**Picking a candidate from films with (110) faces that contain oxygen by ionisation energy**

Which of these 10 films with (110) faces that contain oxygen has an ionisation energy of 7.1 eV, to within 0.1 eV? We find out by calculating candidates one after another with PBEsol in the unnamed plane-wave code.

Earlier calculations give the following band gap for each candidate.

```
candidate	crystal structure	film	band gap (eV)
LaTaO4(110)	Cmc2_1	7.6 Å	3.92
MgVO3(110)	Cmcm	14.0 Å	0.43
K2O(110)	antifluorite	4.5 Å	1.01
Cu4SeO(110)	P-43m	6.6 Å	0.59
Ba2YNbO6(110)	Fm-3m	8.9 Å	2.40
LaNbO4(110)	C2/c	4.9 Å	4.24
Li2VO2F(110)	C2/m	7.9 Å	0.47
YTaO4(110)	C2/c	14.2 Å	3.88
Ca2Ti2MnO8(110)	C2/m	5.2 Å	1.64
Ca3CdO4(110)	P4/mmm	4.8 Å	1.90
```

Earlier work on films with (110) faces that contain oxygen gives a useful rule of thumb: larger band gap, mostly higher ionisation energy. That is what steers the next pick.

First up is Ca3CdO4(110), with an ionisation energy of 4.1 eV. The result is below target, so a larger band gap is called for. LaTaO4(110) has 3.92 eV and comes out at 5.8 eV. That is too low, so we move to a crystal with a larger band gap: LaNbO4(110), at 4.24 eV. It gives 7.0 eV. This crystal fits the requirement, which wraps up the search after three runs.